Selection of crystals that contain zirconium by density of states near the Fermi level

This search looked among 10 crystals that contain zirconium for one with a density of states near the Fermi level of 0.131 states/eV per atom, within 0.030 states/eV per atom. Candidates were calculated one after another using WC in Quantum ESPRESSO 7.5.

The table below lists the mean nearest-neighbour distance of the candidates, taken from earlier calculations.

\begin{tabular}{lr}
\hline
candidate & mean nearest-neighbour distance (Å) \\
\hline
ZrNbCN (P4/mmm) & 2.2422 \\
ZrTi5 (P-6m2) & 2.8377 \\
ZrRuSi2 (P4/mmm) & 2.7468 \\
ZrTaC2 (P4/mmm) & 2.2726 \\
ZrV2 (cubic Laves) & 2.7176 \\
ZrTiSi (P4/nmm) & 2.6927 \\
ZrAl3 (Cu3Au type) & 2.8803 \\
ZrTiSe4 (P-4m2) & 2.6154 \\
ZrW2 (cubic Laves) & 2.8386 \\
ZrHfN2 (P-6m2) & 2.2629 \\
\hline
\end{tabular}

Earlier results for crystals that contain zirconium showed that those with a larger mean nearest-neighbour distance mostly had a higher density of states near the Fermi level. This guided the choice of candidates. The first calculation, for ZrAl3, gave a density of states near the Fermi level of 0.441 states/eV per atom. To bring the value down, a smaller mean nearest-neighbour distance was needed. ZrRuSi2, with a mean nearest-neighbour distance of 2.7468 Å, came next and gave 0.534 states/eV per atom. Against expectation from the mean nearest-neighbour distance, the result for ZrRuSi2 moved away from the target. The search continued with other candidates. To bring the value down, a smaller mean nearest-neighbour distance was needed. ZrTiSe4, with a mean nearest-neighbour distance of 2.6154 Å, came next and gave 0.129 states/eV per atom. With this, the crystal matching 0.131 states/eV per atom had been found, after three runs.